At which pressure does the density of LaNbO4 (C2/c) come to 6.27 g/cm³, within 0.03 g/cm³? To answer this, PBEsol calculations are run in the unnamed code at several settings. Runs are available only at the following settings: -2, -1, 0, 0.3, 0.7, 1.5, 3, 5, 7.5 and 10 GPa.

The search starts at 0 GPa, where the result is 6.03 g/cm³. So far the value is too low. It is known that pressure raises the density, and this points to 1.5 GPa as the next setting. The run there returns 6.10 g/cm³.

A straight line through the last two runs reaches the target at about 5.14 GPa. The nearest available setting is 5 GPa, which gives 6.25 g/cm³. This result is within the tolerance, so the search ends here.